Searching crystals that contain indium for a desired shear modulus

The question here is which of 12 crystals that contain indium has a shear modulus of 52.5 GPa to within 2.0 GPa. We calculate the shear modulus candidate by candidate with PBE, using the unnamed code.

The volume per atom of each candidate is known from earlier calculations and is listed below.

| candidate | structure | volume per atom (Å³) |
|---|---|---|
| Ga2In3P5 | I-4m2 | 24.12 |
| In2O3 | R-3c | 13.24 |
| AlIn2N3 | Cm | 14.04 |
| AlGa2InSbAs3 | Cm | 26.56 |
| InN | wurtzite | 16.07 |
| InN | NiAs type | 13.43 |
| TiNbInC | P-6m2 | 15.49 |
| ScInO3 | R3c | 12.57 |
| TaInO3 | R32 | 15.26 |
| GaIn4P5 | R3m | 25.34 |
| Sc3InN4 | Cmmm | 11.88 |
| GaInP2 | Cm | 23.52 |

We are guided by earlier results for crystals that contain indium, in which a larger volume per atom mostly came with a lower shear modulus.

Calculating Sc3InN4 first, we find a shear modulus of 126.5 GPa. Being above the target, this calls for a candidate with a larger volume per atom. GaIn4P5, at 25.34 Å³, gives 33.4 GPa. From a linear estimate based on the last two results, the target corresponds to a volume per atom near 22.58 Å³. The closest remaining candidate is GaInP2 (23.52 Å³), which yields 39.4 GPa. Being below the target, this calls for a candidate with a smaller volume per atom. InN (wurtzite), at 16.07 Å³, gives 53.2 GPa. This meets the target of 52.5 GPa within the tolerance, so the search ends with this crystal.